Calculations with EAM in LAMMPS 22 Jul 2025, one candidate at a time, look for a maximum zone-centre phonon frequency without LO shift of 170.53 cm⁻¹ within 6.00 cm⁻¹ among 15 crystals that contain platinum.

Already known mean atomic mass per candidate:

```
candidate	mean atomic mass (u)
FeCoNiPt (Pm)	92.1
Al2Ni3Pt3 (Pmmm)	101.9
Ni2PdPt (Pmm2)	104.7
FePdPt2 (P4/mmm)	138.1
Fe2NiPt (Pmmm)	91.4
Fe7PdPt8 (Cmmm)	128.6
Fe7Pt (Im-3m)	73.2
TiPt2 (Cmmm)	146.0
Fe2NiPt (I4/mmm)	91.4
Fe2CoNi3Pt2 (Pmmm)	92.1
TiPtMo2 (P4_2/mmc)	108.7
PdPt5 (P-6m2)	180.3
Fe2Ni2PdPt3 (Pmmm)	115.1
CuAgPt2 (Heusler)	140.4
Cu3Ag2Pt (Cm)	100.2
```

Previous results for crystals that contain platinum mostly pair a higher mean atomic mass with a lower maximum zone-centre phonon frequency without LO shift, and candidates are chosen accordingly.

First candidate: FePdPt2, 219.35 cm⁻¹. The value is above the target, so the next candidate has a higher mean atomic mass. This is TiPt2 (146.0 u), which gives 260.19 cm⁻¹. The result for TiPt2 runs against the rule of thumb, showing that more than mean atomic mass matters. The search continues. Since the value is too high, the next candidate is PdPt5, with a higher mean atomic mass of 180.3 u. Its result is 170.08 cm⁻¹. This crystal is the one looked for, and the search ends here.